PBEsol calculations in VASP, one candidate at a time, seek a band gap of 8.19 eV (within 0.20 eV) among 14 crystals of space group P321.

The formation energy of each candidate is known from earlier calculations:

```
candidate       formation energy (eV/atom)
Ba3VGa3Si2O14                       -2.630
Ba3NbGa3Si2O14                      -2.715
Li2SiF6                             -3.171
LiIn2H6                              0.159
LiAu2F6                             -1.278
Sr3TaAl3Si2O14                      -3.141
Cs3Sb2Cl9                           -1.482
Sr3TaGa3Si2O14                      -2.768
Ba3TaGa3Si2O14                      -2.743
LiAg2O6                              0.143
TaNbC2                              -0.129
SiGeO4                              -2.268
Ta5W5N12                            -0.843
HfCrO2                              -2.027
```

In earlier results for crystals of space group P321, the band gap is mostly smaller where the formation energy is higher. Candidates are chosen accordingly. Starting with LiAg2O6 gives 0.00 eV. Too low, hence a lower formation energy. Li2SiF6, at -3.171 eV/atom, gives 8.29 eV. This crystal meets the target 8.19 eV within the tolerance and ends the search after two runs.